The target is an ionisation energy of 5.1 eV, within 0.2 eV. There are 12 films that contain silicon to choose from. Each is calculated in turn with PBE0@PBE in GPAW 26.7.0. These calculations start from structures relaxed with a different method, PBE.

Earlier calculations report the band gap for all candidates. The values are collected in the following table.

```
candidate	crystal structure	film	band gap (eV)
SiGe6(100)	C2/m	16.3 Å, H-capped	1.855
Si3Ge(11-20)	P3m1	3.9 Å, H-capped	4.315
Si2P2O(010)	Cmc2_1	6.4 Å	2.549
ZrSiO4(110)	I4_1/amd	7.1 Å	6.885
SiSe2(110)	I-42d	10.0 Å	3.668
LaNbSi2O8(100)	I-4m2	10.4 Å	4.997
SiCO4(010)	Cc	3.9 Å	8.709
SiGeO4(001)	P2_1	7.1 Å	5.370
SiGeN2O(100)	P2_1	19.3 Å	5.165
SiC(110)	zinc blende	9.3 Å, H-capped	3.614
SiGe(110)	zinc blende	9.9 Å, H-capped	2.436
Si3N4(0001)	P6_3/m	7.3 Å	4.015
```

Earlier results for films that contain silicon show a trend. Those with a larger band gap mostly have a higher ionisation energy. We use this to guide the choice.

First, SiC(110) is calculated. The result is 6.1 eV. Since the value is too high, we move to a smaller band gap. The candidate is Si2P2O(010) (2.549 eV), which gives 6.2 eV. Si2P2O(010) does not follow the rule of thumb. Its result lies further from the target, which shows that the band gap is not all that counts. The search continues. Since the value is too high, we move to a smaller band gap. The candidate is SiGe6(100) (1.855 eV), which gives 5.1 eV. This matches the target of 5.1 eV. The search stops with this crystal.